Tuning the strain normal to the plane of Al3Ga2InN6 (Cm) by biaxial strain in the (010) plane

The aim is to find the biaxial strain in the (010) plane at which the strain normal to the plane of Al3Ga2InN6 (Cm) reaches −1.2 %, within 0.1 %. Calculations with PET-OMat-S in UPET are used to answer this. Because the runs were restricted to -2.4, -1.2, +1.2 and +2.4 %, intermediate settings are not considered here.

A first calculation is made at −2.4 % and gives 1.7 %. It is known that a crystal that is stretched in a plane usually gets thinner across it. With the current value too high, the search therefore continues at +1.2 %, where the result is −0.7 %.

A linear estimate based on the last two results gives about +1.9 %. At +2.4 %, the nearest available setting, the value is −1.2 %. In total three runs were needed, as this result falls within the tolerance.